### Finding the right pressure for a chosen maximum atomic spin moment in Mn2CoIr (C2/m)

At which pressure does the maximum atomic spin moment of Mn2CoIr (C2/m) reach 0.437 μB, within 0.005 μB? Calculations with PBEsol in GPAW 26.7.0 can answer this. Runs were possible at a fixed set of settings only. These were 0, 2.5, 5 and 7.5 GPa.

We start at 2.5 GPa. The result is 0.399 μB. That is too low. One run does not show which way to go, so we try 5 GPa. It gives 0.370 μB. Fitting a straight line to the last two runs gives about -0.8 GPa. So the next run is at 0 GPa. It gives 0.434 μB. That is within the tolerance, and the search ends.